This workflow searches for the biaxial strain in the (001) plane that brings the density of GeSnO4 (P2_1/c) to 7.00 g/cm³ (tolerance 0.01 g/cm³). Each run is a PBEsol calculation in the unnamed plane-wave code. Calculations can be carried out only at -1.6, -0.8, 0, +0.8 and +1.6 %, so any answer is restricted to these settings.

A first calculation at 0 % returns 7.15 g/cm³. Because stretching a crystal usually lowers its density and the current value is too high, the workflow selects +1.6 % as the next setting. It returns 7.01 g/cm³. The run at +1.6 % gives 7.01 g/cm³, which is close enough to 7.00 g/cm³. In total, two runs were needed.